The minimum direct gap of LaCuO2 (R-3m) depends on the biaxial strain in the (10-10) plane. The setting at which it reaches 2.59 eV, within 0.01 eV, is located here by calculations with r2SCAN+D4 in the unnamed code. Only the settings -1.6, -0.8, 0, +0.8 and +1.6 % are accessible to calculation.

The initial run is made at +1.6 %. It gives 2.80 eV. The first run used a setting at one end of the available range, and its result was too high. Only settings on one side therefore remain, and the next run uses 0 %, which gives 2.75 eV. Since the last result approached the target without reaching it, the setting is moved further on, to −0.8 %, yielding 2.67 eV. On a linear estimate from the preceding two runs, the target should be met near −1.60 %. The next run is at −1.6 %, the nearest setting available, and gives 2.59 eV. This result agrees with the target of 2.59 eV within the tolerance, and the search ends after four runs.